## Finding a target formation energy among crystals of space group Cmc2_1

This search goes through 11 crystals of space group Cmc2_1 until one reaches a formation energy of −1.30 eV/atom within 0.07 eV/atom. Calculations use r2SCAN in VASP, one candidate at a time. The mean atomic mass of each candidate is already known:

| candidate | mean atomic mass (u) |
|---|---|
| Ag2GeS3 | 64.1 |
| Zn3Se2S | 64.4 |
| Li2GeO3 | 22.4 |
| In3As2P | 87.5 |
| Hf3CoNiSi3 | 92.2 |
| Zn2CdTe3 | 104.3 |
| ZnCd2O3 | 56.4 |
| La3AlO6 | 54.0 |
| Al3As2P | 43.6 |
| In4CO4 | 59.5 |
| Ga3As2P | 65.0 |

For crystals of space group Cmc2_1, earlier results link a higher mean atomic mass to a higher formation energy in most cases. This trend guides which candidate is tried next. The first candidate is In4CO4, with a formation energy of −1.10 eV/atom. Too high. The next candidate, La3AlO6, has a lower mean atomic mass of 54.0 u and gives −3.70 eV/atom. A straight line through the two latest results suggests a mean atomic mass of about 59.1 u. The next run is for ZnCd2O3, at 56.4 u, and gives −1.34 eV/atom. This is the crystal the search was looking for.